**A search over the biaxial strain in the (111) plane for a given minimum direct gap of GaAl3As4 (P-43m)**

Task: find the biaxial strain in the (111) plane that gave GaAl3As4 (P-43m) a minimum direct gap of 1.208 eV, to within 0.006 eV. The calculations were done with PBEsol in VASP. The available settings were -2.25, -1.5, -0.75 and 0 %, and no calculations were made between or beyond them.

We began at 0 % and obtained 1.223 eV. With the first run at the end of the available range and its result too high, every remaining candidate lay on one side. We took -1.5 % next and obtained 1.139 eV. With the target between the values at -1.5 % and 0 %, the next setting was -0.75 %, in between. It gave 1.208 eV. The run at -0.75 % gave 1.208 eV, which was within the tolerance, so the search ended there.